Worked example: which strain along [001] under uniaxial stress yields the wanted band gap for GaInAsP (Pmm2)

Our target is a band gap of 0.37 eV for GaInAsP (Pmm2), with a tolerance of 0.01 eV. The quantity to vary is the strain along [001] under uniaxial stress. Calculations are done with PBEsol in VASP 6.6.1. The allowed settings are -3.6, -2.4, -1.2 and 0 %, and no others.

The first run is at 0 %. It gives 0.26 eV. A first result below the target at the outermost setting leaves only one direction open. The search therefore turns to −1.2 % and finds 0.31 eV.

A linear estimate from the last two runs gives about −2.6 %. The nearest setting we can use is −2.4 %. There the value is 0.34 eV. We draw a straight line through the last two results. It meets the target near −3.6 %. We run at −3.6 %, the closest setting, and get 0.37 eV. This is within the tolerance. The search ends here.